For SrGaGeH (P3m1), we look for the share of Ge replaced by Si at which the band gap comes to 0.28 eV, within 0.01 eV. Each run is a calculation with LDA in Quantum ESPRESSO 7.5. Calculations are available only at the following settings: 0, 33.3, 66.7 and 100 %.

At 0 %, the first calculation gives 0.34 eV. Since the first run already sat at one end of the range of settings and its value was too high, the remaining candidates all lie on one side of it. Of these, 33.3 % comes next, and it gives 0.28 eV. The search therefore ends after two runs, since the result is within the tolerance.